### CsPbBr3 (cubic perovskite): the strain along [110] under uniaxial stress required for a prescribed uniaxial stress

Calculations at the PBE level in ABINIT were used to locate the strain along [110] under uniaxial stress at which CsPbBr3 (cubic perovskite) attains a uniaxial stress of 0.168 GPa, to within 0.040 GPa. Runs can be carried out only at -2.4, -1.2, +1.2 and +2.4 %, with no intermediate settings.

A first calculation at −1.2 % gives a value of −0.174 GPa. With the current value too low, the choice of the next setting follows from the fact that more stretching needs more tensile stress. Accordingly, +1.2 % is calculated next and yields 0.175 GPa.

The value is within the tolerance, which ends the search. Interpolation between the runs places the setting for exactly 0.168 GPa at roughly +1.15 %.